The c-axis product of resistivity and mean free path of La (fcc) as a function of biaxial strain in the (001) plane, with a search for a target value

Here I determine, with PBE calculations in SIESTA 5.4.2, the biaxial strain in the (001) plane at which La (fcc) has a c-axis product of resistivity and mean free path of 7.3 ×10⁻¹⁶ Ω m² within 0.1 ×10⁻¹⁶ Ω m². All structures come from an earlier relaxation with PBEsol. My calculations cover -2, -1, +1 and +2 % and nothing else.

I start at -1 %, which gives 7.0 ×10⁻¹⁶ Ω m². The result lies below the target, but the direction is not yet clear from one run, so I try -2 %. That gives 6.8 ×10⁻¹⁶ Ω m². A linear estimate gives about +0.5 %. The nearest setting to that is +1 %, where the result is 7.1 ×10⁻¹⁶ Ω m². The last two runs, joined by a straight line, point to about +3.0 %. I take +2 % as the nearest setting and obtain 7.3 ×10⁻¹⁶ Ω m². With this, the search is done. The result is within the tolerance, and it took four runs.